Our target is a volume per atom of 9.542 Å³ for TiN (rock salt), within 0.020 Å³. We vary the biaxial strain in the (001) plane and calculate each setting with r2SCAN+rVV10 in the unnamed code. We restrict the search to -0.75, 0, +0.75 and +1.5 %, since the setup allows runs at these settings only.

At 0 %, the first calculation yields 9.425 Å³.

The current value is too low, and stretching a crystal usually gives it more volume. The next run therefore uses +0.75 % and returns 9.536 Å³. This lies within the tolerance, and the search closes after two runs.